The aim is to identify, among 10 crystals of two elements, one whose density equals 10.570 g/cm³ within 0.300 g/cm³. Each candidate is calculated separately in VASP using r2SCAN.

The following table lists the candidates together with their mean atomic mass, which is already known.

```
candidate    structure  mean atomic mass (u)
CaPd2      cubic Laves                    84
Lu2C3            I-43d                    77
CaBr2         fluorite                    67
HfC          rock salt                    95
Nb3Bi            Pm-3n                   122
Sn3Sb4          P6_3/m                   120
BaC2              R-3m                    54
MgS2              R-3m                    29
MnAl2         fluorite                    36
Cr3Rh            Pm-3n                    65
```

The search is guided by earlier results for crystals of two elements: in these, a higher mean atomic mass is mostly accompanied by a higher density.

For the first candidate, Lu2C3, the calculation yields 10.047 g/cm³. This lies below the target. With its higher mean atomic mass of 84 u, CaPd2 is calculated next and gives 7.417 g/cm³. The result for CaPd2 moved away from the target, contrary to the rule of thumb, which shows that the mean atomic mass alone does not decide the outcome. The search continues. With the value too low, Sn3Sb4 is chosen next for its higher mean atomic mass of 120 u. The calculation returns 5.004 g/cm³. The result for Sn3Sb4 runs against the expected trend, moving away from the target. The mean atomic mass therefore offers only partial guidance, and the search continues. With the value too low, Nb3Bi is chosen next for its higher mean atomic mass of 122 u. The calculation returns 10.559 g/cm³. With this result inside the tolerance, the crystal sought has been found after four runs.